This section records a search among 13 crystals that contain carbon for one with a band gap of 2.07 eV, with a tolerance of 0.10 eV. Candidates are calculated one after another with LDA using Elk. Before these calculations, the crystal structures were relaxed with r2SCAN+rVV10.

Each candidate is listed below together with its mean atomic mass, which is already known.

| candidate | structure | mean atomic mass (u) |
|---|---|---|
| Se2C | CdI2 type | 56.65 |
| Ti2Te2C | I4/mmm | 72.59 |
| HfSiC2 | P-6m2 | 57.65 |
| SiPb2C | P-6m2 | 113.62 |
| SiC | P-6m2 | 20.05 |
| GeC | P6_3/mmc | 42.32 |
| Se2C | Pa-3 | 56.65 |
| GeSiC2 | P-6m2 | 31.18 |
| HC | P-3m1 | 6.51 |
| SiGe2C | P-6m2 | 46.34 |
| Se2C | Cmce | 56.65 |
| Ti2CS2 | I4/mmm | 34.37 |
| CS2 | rutile | 25.38 |

For crystals that contain carbon, previous results indicate that the mean atomic mass and the band gap tend to move in opposite directions, a higher mean atomic mass mostly accompanying a smaller band gap. The next candidate is chosen with this in mind.

1. Beginning with Ti2Te2C, the result is 0.00 eV.
2. That falls short, so the next candidate is CS2, with a lower mean atomic mass of 25.38 u. The calculation gives 2.69 eV.
3. The last two results, taken on a straight line, point to a mean atomic mass of about 36.26 u. Of those still untried, Ti2CS2 (34.37 u) lies closest, and it gives 0.00 eV.
4. A straight line through the last two results puts the target at a mean atomic mass of about 27.45 u. Of the candidates left, GeSiC2 comes closest (31.18 u), and it gives 1.49 eV.

The search was closed after four runs without a match. On the results so far and the rule guiding the search, the crystal sought should have a mean atomic mass between 25.38 u and 31.18 u, yet none of the untried candidates falls within that interval. The closest value found was that of GeSiC2, at 1.49 eV.